Problem: which of 11 crystals that contain aluminium has an elastic constant C11 of 107.58 GPa, within 10.00 GPa? The elastic constant C11 is calculated with SevenNet-l3i5+D3(BJ) in SevenNet, one candidate at a time. The table gives the volume per atom of the candidates, taken from earlier calculations.

| candidate | structure | volume per atom (Å³) |
|---|---|---|
| Al4BiAs3 | P3m1 | 24.850 |
| ScAlCu2O4 | P-3m1 | 11.318 |
| ScAl2GaN4 | P4mm | 9.380 |
| Al5As3P2 | R3m | 21.608 |
| AlInO3 | R32 | 10.709 |
| Al2CS | R3m | 15.223 |
| AlIn3O6 | R3 | 11.732 |
| AlIn3As4 | P3m1 | 27.075 |
| Al4TeSeS2 | P3m1 | 24.788 |
| AlIn3Sb2P2 | R3m | 28.406 |
| LuAlGa2S6 | R3 | 19.032 |

Among crystals that contain aluminium, a larger volume per atom has mostly gone with a lower elastic constant C11 in earlier results. The search uses this as a guide. We start with Al2CS. The result is 237.71 GPa. The value is above the target. The next candidate, Al5As3P2, has a larger volume per atom of 21.608 Å³ and yields 143.18 GPa. Linear estimate: volume per atom about 24.013 Å³. Nearest remaining candidate: Al4TeSeS2, 24.788 Å³. Result: 72.22 GPa. After three runs, the search stops here. The rule and the results so far place the volume per atom of the wanted crystal between 21.608 Å³ and 24.788 Å³. No untried candidate has a volume per atom in that range. The closest value came from Al4TeSeS2, with 72.22 GPa.